Problem: which of the 11 crystals that contain sulfur has a density of states at the Fermi level of 0.683 states/eV per atom, to within 0.030 states/eV per atom? The density of states at the Fermi level is calculated with PBEsol in VASP, one candidate at a time. The following table lists the volume per atom for each candidate, taken from earlier calculations.

<table>
<tr><th>candidate</th><th>volume per atom (Å³)</th></tr>
<tr><td>Ba2CuS3 (P-6)</td><td>33.88</td></tr>
<tr><td>Hg2TeS (R-3m)</td><td>23.76</td></tr>
<tr><td>Al2CS (R-3m)</td><td>11.98</td></tr>
<tr><td>Cd3SeS2 (P-3m1)</td><td>20.60</td></tr>
<tr><td>MoS3 (ReO3 type)</td><td>24.84</td></tr>
<tr><td>TiNbS4 (Cmmm)</td><td>19.35</td></tr>
<tr><td>Ga2TeS (R-3m)</td><td>20.84</td></tr>
<tr><td>In2CS (R-3m)</td><td>16.62</td></tr>
<tr><td>Zr2P2S (P6_3/mmc)</td><td>20.29</td></tr>
<tr><td>Zr3S (R-3c)</td><td>21.10</td></tr>
<tr><td>Ba2TiNbS6 (P-3m1)</td><td>22.38</td></tr>
</table>

Earlier results suggest that, for crystals that contain sulfur, a larger volume per atom usually comes with a higher density of states at the Fermi level, so we choose accordingly.

Candidate 1 is Cd3SeS2, with a density of states at the Fermi level of 0.110 states/eV per atom. The value is too low. Moving to a larger volume per atom, Hg2TeS (23.76 Å³) gives 0.554 states/eV per atom. A straight line through the last two results puts the target at a volume per atom of about 24.68 Å³. Of those left, MoS3 is nearest (24.84 Å³) and gives 0.702 states/eV per atom. This is the crystal we were looking for, so the search ends here.